Which of 12 crystals of four elements has a minimum direct gap of 2.445 eV, within 0.070 eV? The minimum direct gap is calculated with PBEsol in VASP, one candidate at a time. The mean nearest-neighbour distance of each candidate is known from earlier calculations:

<table>
<tr><th>candidate</th><th>mean nearest-neighbour distance (Å)</th></tr>
<tr><td>LiInMoO4 (Cm)</td><td>1.8712</td></tr>
<tr><td>La2YAlO6 (P4/mmm)</td><td>2.1051</td></tr>
<tr><td>BiSbTe2S (Pm)</td><td>2.8264</td></tr>
<tr><td>LaY2GaO6 (P3m1)</td><td>2.2095</td></tr>
<tr><td>Sc2Sb2Te5Se (Cm)</td><td>2.8458</td></tr>
<tr><td>ScInCd2O5 (P6_3/mmc)</td><td>2.1467</td></tr>
<tr><td>HfTiPb2O6 (Fm-3m)</td><td>2.1409</td></tr>
<tr><td>Sc2Al2GaN5 (R-3m)</td><td>2.1155</td></tr>
<tr><td>SrGaBO4 (Pnma)</td><td>1.6715</td></tr>
<tr><td>Al2GaBAs4 (Pmm2)</td><td>2.3396</td></tr>
<tr><td>Al3GaAs3P (Pm)</td><td>2.4132</td></tr>
<tr><td>GaInCdS4 (P222)</td><td>2.3507</td></tr>
</table>

For crystals of four elements, earlier results suggest that mean nearest-neighbour distance and minimum direct gap move in opposite directions: a larger mean nearest-neighbour distance usually means a smaller minimum direct gap. This is how the candidates are chosen.

First calculated: ScInCd2O5, giving 0.874 eV.

The result is too low. We move to a crystal with a smaller mean nearest-neighbour distance, LiInMoO4 (1.8712 Å), which gives 2.419 eV.

The result is within the tolerance. This is the crystal we were searching for.